## Mean nearest-neighbour distance of CoNi3Si3Ge (Pm) as a function of biaxial strain in the (001) plane

Goal: find the biaxial strain in the (001) plane at which the mean nearest-neighbour distance of CoNi3Si3Ge (Pm) reaches 2.287 Å, within 0.001 Å. Calculations with PBEsol in VASP. Only -1, 0, +1 and +2 % are open for calculation.

At 0 % the result is 2.273 Å. As stretching a crystal usually moves its atoms apart, a value that is too low calls for a step toward +1 %. That run gives 2.280 Å. The last two runs put the target at about +2.0 % on a straight line. The closest setting, +2 %, gives 2.287 Å. That meets the target of 2.287 Å within tolerance. Search closed after three runs.

Runs so far, in the order they were carried out:

| strain (%) | mean nearest-neighbour distance (Å) |
|---|---|
| 0 | 2.273 |
| 1 | 2.280 |
| 2 | 2.287 |